**Search for the share of Ba replaced by Sr that gives BaSnO3 (cubic perovskite) the wanted band gap**

At which share of Ba replaced by Sr does the band gap of BaSnO3 (cubic perovskite) reach 0.70 eV, within 0.03 eV? This was determined with PBEsol calculations in Quantum ESPRESSO. Only the settings 0, 25, 75 and 100 % were accessible in the calculations.

The first run, at 25 %, gives 0.83 eV. One value that is too high does not indicate how the setting should change, so 0 % is tried next and gives 0.68 eV.

The result meets the target of 0.70 eV within the tolerance, which ends the search. To obtain 0.70 eV exactly, interpolation between the runs suggests a setting of about 3.3 %.